This search looked for the thickness of a film with (100) faces that brought the band gap of Zn5Te2S3 (C2) to 2.506 eV, with a tolerance of 0.060 eV, using PBE in SIESTA. The geometries had been relaxed with a different method, PBEsol, prior to these calculations. Only the settings 4.5, 8.9, 13.4 and 17.8 Å were available for the runs.

The first run, at 8.9 Å, gave 1.407 eV. Being too low, the first result alone did not indicate which way to move. A second run at 4.5 Å gave 2.510 eV. This value was accepted as within the tolerance, which ended the search.